I searched 11 crystals that contain tin for a formation energy of -2.7916 eV/atom, allowing 0.1000 eV/atom. The calculations were made with SevenNet-l3i5 in SevenNet, one candidate after another. For each candidate, the mean nearest-neighbour distance has been calculated previously and is given in the following table.

```
candidate           mean nearest-neighbour distance (Å)
AuPdSnSb (P3m1)                                  2.7948
SnSiO4 (Cmmm)                                    1.8486
BaHf2SnO6 (Pmm2)                                 2.1721
HfSnPb2O6 (Fm-3m)                                2.2410
SiSn3O8 (P2/m)                                   1.9572
CsKSn2Br6 (P4/mmm)                               3.1647
Sr2ZrSnO6 (Pmna)                                 2.1833
Ca2ZrSnO6 (Pm)                                   2.1112
MgSnO2 (P4/nmm)                                  2.0684
ZnCdNiSn (P3m1)                                  2.5586
NiAuSn8 (C222)                                   2.7626
```

To choose the next candidate, I relied on earlier results for crystals that contain tin: those with a larger mean nearest-neighbour distance mostly show a higher formation energy.

Starting with BaHf2SnO6, I obtained a formation energy of -2.9416 eV/atom.

This value is too low. A larger mean nearest-neighbour distance was called for, so I chose HfSnPb2O6, at 2.2410 Å, which gave -1.9683 eV/atom.

To bring the value down, the next crystal needed a smaller mean nearest-neighbour distance. I took Sr2ZrSnO6, with 2.1833 Å, and the result was -2.7344 eV/atom.

The search can stop here, as this crystal matches the target value, -2.7916 eV/atom.